Tuning the mean nearest-neighbour distance of Al2SbAs (R3m) by share of As replaced by P

At which share of As replaced by P does the mean nearest-neighbour distance of Al2SbAs (R3m) come to 2.468 Å, within 0.003 Å? Calculations with r2SCAN in the unnamed code answer this. Runs are available only at the following settings: 0, 33.3, 66.7 and 100 %.

The first run, at 100 %, gives 2.453 Å.

The search started at one end of the range of settings. That first value was too low, so the search has to head the other way. Trying 33.3 % gives 2.482 Å.

A linear estimate based on the last two runs suggests 66 %. Since 66.7 % is the nearest setting available, that is where the next run goes. It gives 2.467 Å.

This is close enough to 2.468 Å, so no further runs are needed.